### Selection of a candidate from crystals of space group C2/c on the basis of band gap

Which of 12 crystals of space group C2/c has a band gap of 4.695 eV within 0.100 eV? To answer this, candidates were calculated one after another using r2SCAN as implemented in the unnamed plane-wave code. The following table lists, for each candidate, the mean nearest-neighbour distance established in earlier calculations.

| candidate | mean nearest-neighbour distance (Å) |
|---|---|
| LaTaO4 | 1.9829 |
| NaMgBO3 | 1.6786 |
| SbO2 | 1.9956 |
| CaO2 | 1.7892 |
| AsO2 | 1.8291 |
| ScAlGaN3 | 2.0667 |
| Ta2S5 | 2.2996 |
| Ca2VN3 | 1.9934 |
| ScGaInN3 | 2.1647 |
| KAgSiO3 | 1.8906 |
| TiO2 | 1.8074 |
| BiO2 | 2.1091 |

Previous results for crystals of space group C2/c show a general tendency for the band gap to be smaller when the mean nearest-neighbour distance is larger, and candidates were chosen with this in mind.

For ScAlGaN3, taken first, the result is 2.410 eV. This is too low, so a crystal with a smaller mean nearest-neighbour distance was chosen next: CaO2, with a mean nearest-neighbour distance of 1.7892 Å. It gives 3.707 eV. Since the result is too low, a candidate with a smaller mean nearest-neighbour distance was selected, namely NaMgBO3 (1.6786 Å), which gives 4.597 eV. This is the crystal sought, identified after three runs.